We are looking among 12 crystals of space group Cmcm for one with a volume per atom of 13.10 Å³, to within 0.40 Å³. Each candidate is calculated separately with PBE+U in VASP. Each candidate's mean atomic mass is known in advance and given below.

```
candidate,mean atomic mass (u)
EuGa3Pd,94
CoAuPO4,50
V2AlO5,26
VMnO3F,29
CsGdCdSe3,107
Gd3SbO7,64
VInO4,38
LiVGeO4,28
VCoHgO4,53
Ni2AgAuF6,54
Na4CrHgO5,39
MnCuPO4,30
```

Earlier results for crystals of space group Cmcm show that those with a higher mean atomic mass mostly have a larger volume per atom. We use this to guide the choice among the candidates.

Our first calculation is for CoAuPO4: 11.79 Å³. Since we fell short, we look for a higher mean atomic mass. Ni2AgAuF6, at 54 u, gives 12.71 Å³. This is close enough to the target of 13.10 Å³, and the search ends with this crystal after two runs.